### Search among crystals of three elements for a target Young's modulus

Which of 14 crystals of three elements has a Young's modulus of 204.0 GPa, within 10.0 GPa? Young's modulus is calculated for one candidate at a time with MACE-MPA-0 in MACE. Table: volume per atom per candidate, from earlier calculations.

| candidate | volume per atom (Å³) |
|---|---|
| YGaN2 (P4/mmm) | 12.82 |
| Ta3Al3C5 (Cm) | 11.47 |
| NbVN2 (P321) | 10.53 |
| TaNb4N5 (C2/m) | 11.14 |
| Zr3Hf2N5 (I4/mmm) | 12.01 |
| Ag3Au3Sn2 (P-6m2) | 19.60 |
| CrMo3N4 (P-3m1) | 9.63 |
| LiScO2 (P-6m2) | 11.77 |
| BeSO4 (I-4) | 12.37 |
| MoSnS4 (Imma) | 22.15 |
| AlGa4N5 (I-4) | 11.47 |
| Ta2NbN5 (Cmc2_1) | 12.99 |
| YHO (Fddd) | 14.18 |
| MgMn2Ir (Ama2) | 14.64 |

The choice of the next candidate follows a trend seen in earlier results for crystals of three elements: a larger volume per atom mostly comes with a lower Young's modulus.

YGaN2 is calculated first. Result: 220.8 GPa. This is too high, so a crystal with a larger volume per atom is next: Ta2NbN5, with 12.99 Å³. It gives 207.5 GPa. The result matches 204.0 GPa, so this crystal is the one sought. The search ends after two runs.